The aim of this search is to find the strain along [100] under uniaxial stress at which the mean nearest-neighbour distance of BaTiO3 (Amm2) reaches 2.089 Å, within 0.001 Å. Each run is a PBE calculation in SIESTA 5.4.2. No run can be made at settings other than 0, +1.5, +3 and +4.5 %.

The search starts at 0 %, where the result is 2.072 Å.

The current result is too low. Since stretching a crystal usually moves its atoms apart, the next setting is chosen on the side that corrects this, which is +1.5 %. It gives 2.079 Å.

A straight line through the last two runs reaches the target at about +3.6 %. The nearest available setting is +3 %, which gives 2.085 Å.

From the last two runs, a linear estimate puts the target at about +4.0 %. The run is made at +4.5 %, the nearest available setting, and gives 2.091 Å.

The search ends without a setting inside the tolerance. Between +3 % and +4.5 %, two adjacent settings, the result passes through 2.089 Å, yet neither run is close enough. The nearer one is +4.5 %, giving 2.091 Å, and a linear estimate puts the target at roughly +4.0 %.